### Setting the lattice parameter c of ScAl2Ga3N6 (P3m1) by means of the pressure

Calculations with Quantum ESPRESSO 7.5 at the PBE level were used to find the pressure for which the lattice parameter c of ScAl2Ga3N6 (P3m1) lies within 0.0100 Å of 15.6639 Å. Only a fixed set of settings could be run, namely 0, 2, 4 and 8 GPa.

A first run at 4 GPa resulted in 15.6123 Å. It is known that pressure usually shortens the lattice parameters. Because the current value was too low, this pointed to 2 GPa as the next setting, and the run there gave 15.6701 Å. The result meets the target of 15.6639 Å within the tolerance, which ended the search after two runs. Between the runs, the value of 15.6639 Å would be met exactly at roughly 2.21 GPa.